# Choosing from crystals with the cubic perovskite structure by maximum zone-centre phonon frequency without LO shift

Among 9 crystals with the cubic perovskite structure, the aim is one with a maximum zone-centre phonon frequency without LO shift of 86.1 cm⁻¹, within 20.0 cm⁻¹. Candidates are calculated one after another with PBEsol in VASP.

For each candidate, the bulk modulus is known from previous calculations:

| candidate | bulk modulus (GPa) |
|---|---|
| RbCaF3 | 53.63 |
| CaTiO3 | 189.21 |
| PbTiO3 | 190.00 |
| KGeI3 | 21.17 |
| TlPbI3 | 17.93 |
| KCaF3 | 53.29 |
| GeSnO3 | 169.24 |
| BaCuF3 | 77.82 |
| CsCaF3 | 53.89 |

Among crystals with the cubic perovskite structure, a higher bulk modulus has mostly gone with a higher maximum zone-centre phonon frequency without LO shift in earlier results. That guided the choice here. I started with CaTiO3. Its maximum zone-centre phonon frequency without LO shift comes out as 588.6 cm⁻¹. Too high. I moved to a lower bulk modulus with KGeI3 (21.17 GPa), which gives 79.0 cm⁻¹. That meets the target of 86.1 cm⁻¹, and the search stops after two runs.